My aim was to find the biaxial strain in the (0001) plane for which the density of SiC (wurtzite) comes to 3.022 g/cm³ with an accuracy of 0.007 g/cm³. I did this with SevenNet-l3i5 in SevenNet. My calculations are limited to the settings 0, +1, +2 and +3 %.

For a starting point I chose 0 %. This gave 3.170 g/cm³. The value so far was too high. Since stretching a crystal usually lowers its density, I moved to +1 %, which gave 3.121 g/cm³. Using the last two runs for a linear estimate, I expected the target at roughly +3.0 %. At +3 %, the closest setting I had, the result was 3.026 g/cm³. That is close enough to the target of 3.022 g/cm³, and the search ended after three runs.